## Matching a desired substitution energy within a set of germanium-doped crystals

The question here is which of 13 germanium-doped crystals has a substitution energy of 3.656 eV, within 0.100 eV. The substitution energy is calculated one candidate at a time with PET-OMAD-S in UPET 0.3.1.

The table below gives the distance to the site's neighbours of the candidates, as obtained in earlier calculations.

| candidate | crystal structure | defect | mean distance to neighbours (Å) |
|---|---|---|---|
| Hf2GaSb3 | P-4m2 | Ge-doped, cell of 24 atoms | 2.8525 |
| Al3Ga2InP6 | Pm | Ge-doped, cell of 24 atoms | 2.3654 |
| B | R-3m | Ge-doped, cell of 48 atoms | 1.9982 |
| Mo5Si3 | I4/mcm | Ge-doped, cell of 48 atoms | 2.5773 |
| In3SbAs2 | Pm | Ge-doped, cell of 24 atoms | 2.6029 |
| AlGaO3 | R32 | Ge-doped, cell of 40 atoms | 1.9261 |
| Y2Ga8Cu | P4/mmm | Ge-doped, cell of 33 atoms | 3.0027 |
| Cu2ZnSnSe4 | I-42m | Ge-doped, cell of 32 atoms | 2.4556 |
| SiC | zinc blende | Ge-doped, cell of 32 atoms | 1.9550 |
| GaIn2SbAs2 | P3m1 | Ge-doped, cell of 24 atoms | 2.5303 |
| Al2SbAs | R3m | Ge-doped, cell of 28 atoms | 2.4342 |
| KBi2 | cubic Laves | Ge-doped, cell of 24 atoms | 3.2174 |
| AlInCdO4 | R3m | Ge-doped, cell of 28 atoms | 1.8784 |

Since earlier results for germanium-doped crystals show that a larger distance to the site's neighbours mostly goes with a lower substitution energy, the distance to the site's neighbours serves as a guide in this search.

For Ge-doped KBi2, the first crystal calculated, the result is 0.617 eV.

The result lies below the target. We therefore move to a smaller distance to the site's neighbours and calculate Ge-doped Al3Ga2InP6 (2.3654 Å), which yields 0.882 eV.

That is below the target, so we choose Ge-doped AlInCdO4, whose distance to the site's neighbours of 1.8784 Å is smaller. It gives 3.628 eV.

This crystal is the one sought, and the search ends with three runs in total.